Using MACE at the MACE-MPA-0 level, we looked for a crystal among 11 crystals that contain oxygen whose Young's modulus is 156.42 GPa, within 4.00 GPa, one calculation at a time.

From earlier calculations, the candidates have the following formation energies:

<table>
<tr><th>candidate</th><th>structure</th><th>formation energy (eV/atom)</th></tr>
<tr><td>ScInCu2O4</td><td>P2/m</td><td>-1.867</td></tr>
<tr><td>SiCO4</td><td>C222_1</td><td>-1.964</td></tr>
<tr><td>ZrHfSnO6</td><td>P3m1</td><td>-2.900</td></tr>
<tr><td>MgZnO2</td><td>R3m</td><td>-2.162</td></tr>
<tr><td>Bi4SbIO4</td><td>C2/m</td><td>-0.960</td></tr>
<tr><td>TaSbP4O10</td><td>Pc</td><td>-1.872</td></tr>
<tr><td>MgZn3Cd2O6</td><td>C2</td><td>-1.605</td></tr>
<tr><td>Na2Li2Ta3NbO12</td><td>R3</td><td>-2.770</td></tr>
<tr><td>TiHgB2O6</td><td>R-3</td><td>-2.306</td></tr>
<tr><td>Ca2AlAuO4</td><td>P4/mmm</td><td>-1.993</td></tr>
<tr><td>Mg2ZnHg3O6</td><td>C2/m</td><td>-1.396</td></tr>
</table>

The choice is guided by earlier results for crystals that contain oxygen: in these, a higher formation energy usually comes with a lower Young's modulus.

The first candidate is MgZn3Cd2O6, with a Young's modulus of 84.94 GPa.

That is too low, so next is a crystal with a lower formation energy: TiHgB2O6, at -2.306 eV/atom. It gives 80.87 GPa.

The result for TiHgB2O6 moved away from the target, against the rule of thumb, so the formation energy is not all that counts. The search continues. Since the value falls short, we chose ZrHfSnO6, with a lower formation energy of -2.900 eV/atom, and obtained 250.36 GPa.

From the last two runs, a linear estimate points to a formation energy of about -2.571 eV/atom. Na2Li2Ta3NbO12, with -2.770 eV/atom, is closest among the rest and yields 157.18 GPa.

So this is the one, and the search is complete after four runs.